Looking for a crystal with a chosen mean nearest-neighbour distance among crystals that contain hafnium

The question here was which of the 12 crystals that contain hafnium reaches a mean nearest-neighbour distance of 2.1963 Å to within 0.0100 Å. I used SevenNet-0 in SevenNet 0.13.0 and calculated the candidates one after the other. Since the mean atomic mass was already available for all candidates, I collected it in this table.

```
candidate              mean atomic mass (u)
NaLaHfSnO6 (F-43m)                     55.5
MgHfO3 (R3c)                           50.2
ZrHf2GeO8 (Amm2)                       54.1
HfSi3O8 (R3m)                          32.6
HfSn3S8 (P-4m2)                        65.9
Zr2HfTiO8 (Cm)                         44.7
Sr2HfTiO6 (P4/mmm)                     49.8
Ba3SrZr2Hf2O12 (I4mm)                  61.6
Hf2GeO6 (P-3m1)                        58.4
Zr2HfSiO8 (P-4m2)                      43.1
KEuHfWO6 (F-43m)                       64.9
Zr3HfO8 (Pmmm)                         48.3
```

Among crystals that contain hafnium, a higher mean atomic mass mostly goes with a larger mean nearest-neighbour distance, according to earlier results. This helped me decide which candidate to try. I started with Zr2HfTiO8, which gave 2.0256 Å. The value was too low. I therefore picked ZrHf2GeO8, with a higher mean atomic mass of 54.1 u, and got 1.9670 Å. Against my expectation, ZrHf2GeO8 moved the result away from the target. So other things besides the mean atomic mass must play a role, and I carried on. To bring the result up, I went to KEuHfWO6, which has a higher mean atomic mass (64.9 u). Its result was 2.1911 Å. So this is the crystal I was searching for, and I stopped at this point.